Goal: find the strain along [0001] under uniaxial stress that brings the mean nearest-neighbour distance of GaP (wurtzite) to 2.345 Å within 0.002 Å, using PBEsol calculations in VASP. Runs are available only at -2.4, -1.6, -0.8 and 0 %.

A first calculation at 0 % yields 2.351 Å. The value so far is too high. Since stretching a crystal usually moves its atoms apart, I moved to −1.6 %, which gave 2.340 Å. A straight line through the last two runs reaches the target at about −0.87 %. The nearest available setting is −0.8 %, which gives 2.349 Å. The search ends without a match. Between the neighbouring settings −1.6 % and −0.8 % the result crosses 2.345 Å, but neither run is within tolerance. I record −0.8 % as the closest, with 2.349 Å, and estimate by straight-line interpolation that 2.345 Å would be reached at about −1.16 %.